Calculations with MACE at the MACE-MPA-0 level are employed to determine the biaxial strain in the (001) plane at which the strain normal to the plane of Sc4Al3N7 (Immm) equals 1.15 % within 0.10 %. It should be kept in mind that the available settings are limited to -2.4, -1.2, +1.2 and +2.4 %.

The opening run is made at −1.2 % and returns 0.55 %. The result so far was too low, and since a crystal that is stretched in a plane usually gets thinner across it, the next run used −2.4 %, which gave 1.16 %. This value is within the tolerance of the target, so no further runs were needed, and the search was complete after two runs. Exactly 1.15 % would, by interpolation between the runs, be attained near −2.38 %.